At which share of P replaced by As does GaInP2 (Pmc2_1) have a formation energy of -0.269 eV/atom? A deviation of up to 0.002 eV/atom is accepted. The search uses PBE calculations run in Quantum ESPRESSO. The set of accessible settings is limited to 0, 25, 50, 75 and 100 %.

The first run is made at 50 %. It gives -0.292 eV/atom. The value falls short of the target. One result does not fix the direction. A second run at 100 % yields -0.270 eV/atom. This matches the target of -0.269 eV/atom closely enough. The search ends.